The target is an effective hole mass of 0.18 mₑ, with a tolerance of 0.01 mₑ. There are 9 crystals that contain magnesium to choose from. Each effective hole mass comes from a PBEsol calculation in VASP 6.6.1. Earlier calculations give the band gap for every candidate. They are listed here.

```json
[
  {"candidate": "Mg3AsP (P3m1)", "band gap (eV)": 1.0},
  {"candidate": "Mg3Zn5Cd2Te10 (Pm)", "band gap (eV)": 1.1},
  {"candidate": "NaMgSb (P4/nmm)", "band gap (eV)": 1.0},
  {"candidate": "Mg2ZnHgSe4 (Cm)", "band gap (eV)": 0.9},
  {"candidate": "MgGa2S4 (Cccm)", "band gap (eV)": 2.0},
  {"candidate": "KMg4As2P (P4/mmm)", "band gap (eV)": 1.1},
  {"candidate": "MgBeCd2S4 (P3m1)", "band gap (eV)": 1.7},
  {"candidate": "MgSnPbS3 (I4mm)", "band gap (eV)": 0.5},
  {"candidate": "Mg3ZnCd2Te6 (Cm)", "band gap (eV)": 1.3}
]
```

For crystals that contain magnesium, earlier data link band gap and effective hole mass. A larger band gap mostly comes with a larger effective hole mass. The search follows this link.

1. The first crystal tried is NaMgSb, with an effective hole mass of 0.39 mₑ.
2. The result is above the target. The next candidate should have a smaller band gap. That is MgSnPbS3, at 0.5 eV, which gives 0.18 mₑ.

This crystal meets the target. No further candidates were checked.